We wanted to find the biaxial strain in the (0001) plane at which TiNbAlC (P-6m2) had a density of 5.36 g/cm³, give or take 0.01 g/cm³. For that we ran PET-MAD-S 1.6 in UPET 0.3.1. Only the settings -1, -0.5, 0, +0.5 and +1 % are admissible for the calculations.

The first run, at 0 %, gave 5.29 g/cm³. Since stretching a crystal usually lowers its density, and our value was too low, we went to -1 % next. It came out at 5.36 g/cm³. This result was close enough to the target of 5.36 g/cm³, and the search ended after two runs.